# Which of the crystals that contain silicon has the wanted minimum direct gap

This search goes through 9 crystals that contain silicon to find one with a minimum direct gap of 1.5 eV within 0.1 eV. Candidates are calculated one by one using AM05 in Quantum ESPRESSO 7.5. Earlier calculations give the volume per atom for each of the candidates, as listed below.

```
candidate              volume per atom (Å³)
ZrPdSi (half-Heusler)                 18.27
SiO2 (Fd-3m)                          17.17
Si3N4 (P6_3/m)                        10.53
TiPdSi (half-Heusler)                 16.33
HfSiO4 (Cmmm)                         10.21
SiSn (zinc blende)                    27.08
HfPdSi (half-Heusler)                 18.10
Si3N4 (I-43d)                          9.66
HfSiC2 (P6_3mc)                       13.04
```

We can use a trend from earlier results here. For crystals that contain silicon, those with a larger volume per atom mostly have a smaller minimum direct gap.

1. Our first candidate, SiO2, gives a minimum direct gap of 5.6 eV.
2. We are above the target. The next crystal, SiSn, has a larger volume per atom (27.08 Å³) and gives 0.6 eV.
3. We are below the target. The next crystal, ZrPdSi, has a smaller volume per atom (18.27 Å³) and gives 1.2 eV.
4. That is too low, so we move to a crystal with a smaller volume per atom: HfPdSi, at 18.10 Å³. It gives 1.5 eV.

With this result, the crystal we were after has been found.